# Screening of elemental crystals for a chosen product of resistivity and mean free path

Using SIESTA 5.4.2 with LDA, product of resistivity and mean free path is calculated candidate by candidate to find which of 15 elemental crystals reaches 8.721 ×10⁻¹⁶ Ω m² within 0.300 ×10⁻¹⁶ Ω m². From earlier calculations, the volume per atom of every candidate is already known and is given in the following table.

\begin{tabular}{lr}
\hline
candidate & volume per atom (Å³) \\
\hline
Tl (fcc) & 27.49 \\
Si (I4\_1/amd) & 14.91 \\
Tl (hcp) & 27.86 \\
In (Cmcm) & 25.15 \\
Cr (bcc) & 10.89 \\
Ag (fcc) & 16.20 \\
Sn (I4\_1/amd) & 26.66 \\
Pt (fcc) & 14.77 \\
Rh (fcc) & 13.28 \\
Tl (bcc) & 27.72 \\
Au (fcc) & 16.64 \\
Ag (hcp) & 15.98 \\
Nb (bcc) & 17.23 \\
Ti (hcp) & 16.22 \\
Hf (fcc) & 20.67 \\
\hline
\end{tabular}

Among elemental crystals, a larger volume per atom has mostly gone with a larger product of resistivity and mean free path in earlier results. The choice of candidates follows this trend. First in line is Si, with a product of resistivity and mean free path of 6.127 ×10⁻¹⁶ Ω m². Since the value is too low, Hf is tried next, having a larger volume per atom of 20.67 Å³. It yields 5.503 ×10⁻¹⁶ Ω m². With Hf, the rule of thumb based on volume per atom fails, and the result moves away from the target. The search continues. A larger volume per atom is needed, and Tl (bcc) (27.72 Å³) is calculated next, returning 8.847 ×10⁻¹⁶ Ω m². Since this agrees with the target of 8.721 ×10⁻¹⁶ Ω m², the search ends with this crystal.